For Ba2SrTi3O9 (Pmm2), we want to find the strain along [010] under uniaxial stress at which the minimum direct gap comes to 2.76 eV, within 0.01 eV. We answer this with calculations using r2SCAN in the unnamed code. The settings available to us are limited to -1, 0, +1 and +2 %, so the search has to stay within these values.

The search starts at 0 %, where the result is 2.71 eV. The result is lower than we want, but one run cannot tell us the direction to take. We therefore make a second run at +1 %, which gives 2.67 eV. The last two runs define a straight line, and that line reaches the target near −1.2 %. The closest setting on offer is −1 %. It gives 2.76 eV. That result lies within the tolerance, and we can stop here. The search took three runs.

It helps to see all the runs side by side, so they are summarized below in the order in which they were done.

| strain (%) | minimum direct gap (eV) |
|---|---|
| 0 | 2.71 |
| 1 | 2.67 |
| −1 | 2.76 |